Among 9 films with (10-10) faces that contain germanium, I looked for one with a work function of 4.382 eV, within 0.020 eV. I calculated the work function with PBE in VASP 6.6.1, one candidate at a time. Earlier calculations give the mean nearest-neighbour distance for all candidates. I list them below.

```
candidate,crystal structure,film,mean nearest-neighbour distance (Å)
Mg5Ge(10-10),R32,4.7 Å,2.93
FeGe(10-10),P6/mmm,14.3 Å,2.44
Cr3Ge3Te4S2(10-10),–,"11 Å, S at the surface",2.61
GePb2C(10-10),P6_3mc,10.7 Å,2.43
Ni2Ge(10-10),P6_3/mmc,14.0 Å,2.38
Y2Au2GeSn(10-10),–,"8 Å, Ge at the surface",2.79
TiPdGe(10-10),P-62m,15.4 Å,2.57
ZnGeN2(10-10),R-3m,4.3 Å,1.90
Cr3GeSb2(10-10),–,"10 Å, Ge at the surface",2.62
```

Earlier results show that, among films with (10-10) faces that contain germanium, a larger mean nearest-neighbour distance mostly goes with a smaller work function. This guided which candidate I tried next.

The search began with TiPdGe(10-10), which gave a work function of 4.413 eV. Too high. I picked Cr3Ge3Te4S2(10-10) next, with a larger mean nearest-neighbour distance of 2.61 Å, and obtained 4.585 eV. Cr3Ge3Te4S2(10-10) did not follow the rule of thumb: its result moved away from the target. So the mean nearest-neighbour distance is only part of the picture, and the search continued. To bring the value down, I turned to a crystal with a larger mean nearest-neighbour distance. That was Y2Au2GeSn(10-10), at 2.79 Å, which gave 4.402 eV. Since this result is within the tolerance, I stopped here. This is the crystal the search was for.